We look among 8 crystals of space group P-6m2 that contain selenium for an effective hole mass of 0.53 mₑ, within 0.01 mₑ. The effective hole mass is computed for a single candidate at a time, using PBEsol in Quantum ESPRESSO. For each candidate, the minimum direct gap comes from earlier calculations. They are listed here.

| candidate | minimum direct gap (eV) |
|---|---|
| ScZn2Se3F | 1.225 |
| Ba3SeS2 | 2.133 |
| Ba3Te2Se | 1.967 |
| Y2Se2S | 1.575 |
| Ca3Te2Se | 2.358 |
| Mg3SeS2 | 2.090 |
| Ca3SeS2 | 2.453 |
| Sr3Te2Se | 2.333 |

Earlier results for crystals of space group P-6m2 that contain selenium show a pattern. Those with a larger minimum direct gap mostly have a larger effective hole mass. This guides the choice of the next candidate. Ca3SeS2 comes first. It gives 0.67 mₑ. That is too high. So the next crystal should have a smaller minimum direct gap. We pick Sr3Te2Se, with 2.333 eV. It gives 0.53 mₑ. That is close enough to 0.53 mₑ. The search among the crystals ends here.